The question is which of 8 films that contain lutetium has an electron affinity of 1.49 eV, to within 0.10 eV. The electron affinity is calculated for one candidate at a time with PBEsol in the unnamed plane-wave code. For each candidate, the band gap from previous calculations is listed below.

| candidate | crystal structure | film | band gap (eV) |
|---|---|---|---|
| Ba3Lu2O6(101) | I4/mmm | 8.4 Å | 2.73 |
| Lu4S5O(100) | C2 | 4.9 Å | 2.09 |
| Lu2Se3(010) | Immm | 5.5 Å | 1.78 |
| Lu2Tl5Bi3Te10(11-20) | – | 11 Å, Lu at the surface | 0.43 |
| Lu2Si2O7(110) | C2/m | 10.6 Å | 4.10 |
| LuCrO3(100) | Pnma | 8.2 Å | 0.39 |
| LuGaO3(001) | C2/m | 17.9 Å | 1.66 |
| LaLuY2O6(11-20) | P3m1 | 7.4 Å | 2.79 |

The choice is steered by earlier results for films that contain lutetium, in which band gap and electron affinity mostly move in opposite directions, a larger band gap going with a smaller electron affinity.

We begin with Lu4S5O(100). Its electron affinity is calculated as 3.29 eV. That is too high, so a crystal with a larger band gap is next: LaLuY2O6(11-20), whose band gap is 2.79 eV. It gives 1.48 eV. This crystal meets the target of 1.49 eV, so no further candidates need checking.